### Matching a target lattice parameter c in K3TaNb2O9 (Amm2) through the share of K replaced by Na

At what share of K replaced by Na does K3TaNb2O9 (Amm2) get a lattice parameter c of 5.6893 Å, within 0.0030 Å? Calculations with r2SCAN in VASP 6.6.1 answer that. As for the grid, it covers 0, 33.3, 66.7 and 100 % and nothing in between, since no other settings could be run.

I began at 0 % and got 5.7062 Å. With the first run at the end of the range already too high, the search could only move one way. Running 66.7 % gave 5.6620 Å. From a linear estimate through the last two runs, the target should be near 26 %. The closest available setting, 33.3 %, gives 5.6880 Å. Close enough: the result is within tolerance, and three runs were needed in total.